This entry searches 10 crystals of space group Ama2 for a formation energy of -0.546 eV/atom within 0.060 eV/atom. Each candidate is calculated in turn with SevenNet-l3i5 in SevenNet 0.13.0.

The mean atomic mass is already known for each candidate:

\begin{tabular}{lr}
\hline
candidate & mean atomic mass (u) \\
\hline
CdCu2GeTe4 & 102.8 \\
CdCu2SnTe4 & 108.6 \\
Cu2HgSnTe4 & 119.6 \\
WMo & 139.9 \\
GaCuHg2S4 & 82.8 \\
CdCu2SiTe4 & 97.2 \\
MgAg2SnS4 & 60.9 \\
Mg6BiSbAs2 & 62.6 \\
Al2PbO4 & 46.5 \\
Ga2SnO4 & 46.0 \\
\hline
\end{tabular}

In earlier results for crystals of space group Ama2, those whose mean atomic mass is higher mostly have a higher formation energy. The selection follows this rule, restricted to crystals of space group Ama2.

1. GaCuHg2S4 comes first and gives -0.342 eV/atom.
2. Above target, so a lower mean atomic mass is needed. Mg6BiSbAs2, at 62.6 u, gives -0.389 eV/atom.
3. The next candidate, Al2PbO4, has a lower mean atomic mass of 46.5 u and gives -2.504 eV/atom.
4. Linear estimate: a mean atomic mass of about 61.4 u. The nearest remaining candidate, MgAg2SnS4 (60.9 u), gives -0.541 eV/atom.

The value lies within the tolerance, so this crystal is the answer to the search.